The question here: at what biaxial strain in the (0001) plane does the density of Pb4SeS3 (R-3m) reach 8.16 g/cm³, within 0.01 g/cm³? We answer it with PBEsol calculations in Quantum ESPRESSO 7.5. Only the settings -3, -2, -1 and 0 % can actually be computed here.

We start at 0 % and get 7.93 g/cm³.
The current value is too low. From physics, stretching a crystal usually lowers its density, so the search moves on to −1 %. The result is 8.00 g/cm³.
A linear estimate from the last two points puts the target near −3.3 %, so we run at −3 %, the closest setting, and get 8.16 g/cm³.
This is within the tolerance, and no further runs are needed.